Find which of 8 films that contain antimony has an ionisation energy within 0.1 eV of 4.5 eV. Each candidate is calculated in turn, using PBEsol in VASP. The geometries used here come from relaxations with r2SCAN. Earlier calculations give the band gap of each candidate, listed below.

```
candidate           crystal structure    film  band gap (eV)
Al6SbAs3P2(010)                    Cm  12.1 Å            1.4
GaSb(10-10)                  wurtzite  11.4 Å            0.4
CdSiSbN(11-20)                   P3m1   7.8 Å            1.0
AlGa2In2Sb5(11-20)                R3m   9.0 Å            0.7
Ga2SbAs(11-20)                   P3m1  10.6 Å            0.8
PbSbAsO6(11-20)                  P312   7.8 Å            2.6
In6SbAs2P3(10-10)                P31m  19.5 Å            0.5
InSb(110)                 zinc blende  13.9 Å            0.5
```

Earlier results suggest that, for films that contain antimony, a larger band gap usually comes with a higher ionisation energy, so we choose accordingly.

First, In6SbAs2P3(10-10): 4.8 eV. Since the value exceeds the target, we choose a smaller band gap: GaSb(10-10) (0.4 eV), which gives 4.5 eV. The result agrees with the target of 4.5 eV within the tolerance, so this is the crystal sought.